Which of 14 crystals that contain chlorine has a band gap of 4.0 eV, within 0.2 eV? The band gap is calculated for one candidate at a time with PBE in VASP 6.6.1.

The candidates and their formation energies, as found in earlier calculations, are these:

```
candidate,structure,formation energy (eV/atom)
Li12I2BrCl9,C2/m,-1.70
Na2NiCl4,Pbam,-1.29
CsRbCl2,R-3m,-1.98
Na3CuCl4,P-43m,-1.42
ZrPtSb2Cl2,P2/m,-0.38
LaBe2N2Cl,P-6m2,-0.79
CsAu3AsCl,P3m1,-0.39
K2Au2I3Cl3,Fmm2,-0.89
Li2CuBr2Cl,P3m1,-1.16
In4PClO4,C2/m,-1.02
Li3ScCl4F2,I4/mmm,-2.36
Cs2LiCl3,Cmcm,-1.93
NaAuCl2,P4/mmm,-0.83
Sc2PCl3,P4/mmm,-1.60
```

Previous work on crystals that contain chlorine shows that their formation energies and band gaps mostly move in opposite directions, which guides the selection.

The first candidate is CsRbCl2, with a band gap of 4.8 eV. This is too high, so a crystal with a higher formation energy is next: Li12I2BrCl9, with -1.70 eV/atom. It gives 3.9 eV. This result lies within the tolerance, which identifies the crystal being searched for.